Finding the strain along [0001] under uniaxial stress that gives AlBAs2 (R3m) the wanted maximum zone-centre phonon frequency without LO shift

For AlBAs2 (R3m), which strain along [0001] under uniaxial stress gives a maximum zone-centre phonon frequency without LO shift of 659.02 cm⁻¹ within 2.00 cm⁻¹? Calculations with LDA in GPAW 26.7.0 answer this. The run grid is fixed at -1.5, 0, +1.5 and +3 %. Points between these settings cannot be run.

Start at 0 %. Result: 642.97 cm⁻¹. Too low, and one point cannot show the trend. Second run at +1.5 %: 627.56 cm⁻¹.

A linear estimate puts the target near -1.6 %. The run at -1.5 %, the nearest available, gives 657.64 cm⁻¹. This falls within the tolerance, and the search is done.